This search looked among 13 sulfur-doped crystals for one with a maximum gap near the Fermi level of 0.75 eV, within 0.04 eV. Candidates were calculated one after another using LDA in CP2K.

For each candidate, the distance to the site's neighbours from earlier calculations is given here.

| candidate | crystal structure | defect | mean distance to neighbours (Å) |
|---|---|---|---|
| Ga3As2P | Pmm2 | S-doped, cell of 24 atoms | 2.44 |
| Cs2AgSbBr6 | Fm-3m | S-doped, cell of 30 atoms | 2.40 |
| GeBi2Te4 | R-3m | S-doped, cell of 28 atoms | 2.76 |
| Sb4Te3Se3 | – | S-doped, sheet, cell of 20 atoms | 2.66 |
| GeBi4Te7 | P-3m1 | S-doped, cell of 36 atoms | 2.77 |
| Al4AsP3 | Pm | S-doped, cell of 32 atoms | 2.43 |
| Ge3N4 | Fd-3m | S-doped, cell of 28 atoms | 2.29 |
| GeSb2Te2Se2 | R3m | S-doped, cell of 28 atoms | 2.92 |
| ZrPCl | P3m1 | S-doped, +0.8% biaxial strain in the (0001) plane, cell of 27 atoms | 2.56 |
| AlGa4As5 | I-4 | S-doped, cell of 30 atoms | 2.44 |
| Sc2Ge2Te5 | P-3m1 | S-doped, cell of 36 atoms | 2.75 |
| BiSeI | Pnma | S-doped, cell of 24 atoms | 2.74 |
| ZnSiN2 | R3m | S-doped, cell of 28 atoms | 2.08 |

Among sulfur-doped crystals, a larger distance to the site's neighbours mostly went with a smaller maximum gap near the Fermi level in earlier results, and the search made use of this.

The first candidate was S-doped ZnSiN2, with a maximum gap near the Fermi level of 0.91 eV. Since the value was too high, S-doped Ge3N4 was calculated next, as its distance to the site's neighbours of 2.29 Å was larger. The result was 0.74 eV. This crystal met the target of 0.75 eV and was therefore the one sought.